For 12 crystals that contain bismuth, r2SCAN calculations in the unnamed plane-wave code determine the minimum direct gap one crystal at a time until one matches 0.47 eV within 0.10 eV. Below, we list the mean atomic mass that is already known for each candidate.

| candidate | mean atomic mass (u) |
|---|---|
| NbBiO4 (Cmc2_1) | 61.0 |
| La2BiClF2 (P4mm) | 93.4 |
| La2AlBiO6 (Fm-3m) | 61.0 |
| GaBiO3 (I4/mcm) | 65.3 |
| TlBiSe2 (R-3m) | 142.8 |
| LiTiSnBiO6 (R3) | 47.8 |
| TaBiO4 (Cmmm) | 75.7 |
| Cs3Bi (Fm-3m) | 151.9 |
| GeBi2Te2Se2 (Imm2) | 129.1 |
| ScBiO3 (Pnma) | 60.4 |
| NaBiO3 (R-3) | 56.0 |
| LuBiO4 (C2/c) | 74.7 |

This trend holds for crystals that contain bismuth in earlier results: as the mean atomic mass gets higher, the minimum direct gap mostly gets smaller. It guides which candidate comes next. For TaBiO4, the first candidate, the calculation yields 2.14 eV. To bring the value down, the next candidate is GeBi2Te2Se2, with a higher mean atomic mass of 129.1 u. It gives 0.26 eV. The result falls short of the target. We pick La2BiClF2, with a lower mean atomic mass of 93.4 u, and obtain 0.47 eV. After three runs, La2BiClF2 reaches 0.47 eV, within the tolerance.